Using the unnamed code with PBE, we calculate the mean nearest-neighbour distance of 13 crystals of space group Cm, one at a time, looking for a value of 2.0410 Å within 0.0300 Å. The mean atomic mass needs no calculation, as it is known for all candidates. It is shown in the table below.

```
candidate   mean atomic mass (u)
AlGa2B3P6                     32
CaZn4CdO6                     43
HfPbO3                        87
AlGa4InN6                     42
Al2NiCu                       44
Na4SiGeSO5                    25
HfSi2SnO8                     40
Al2InSb3                      89
Si7Ge4Sn                      50
AlGa3AsPN2                    46
AlIn2N3                       50
SiGeSnN4                      39
In4BiSbP2                    106
```

Previous work on crystals of space group Cm shows that a higher mean atomic mass mostly comes with a larger mean nearest-neighbour distance, which gives us a sensible order in which to try the candidates.

First, AlGa3AsPN2 is calculated, giving a mean nearest-neighbour distance of 2.0896 Å.

The value lies above the target, and the next choice is therefore CaZn4CdO6, with a lower mean atomic mass of 43 u. Its result is 2.0251 Å.

That matches the target of 2.0410 Å within the tolerance, and the search is complete after two runs.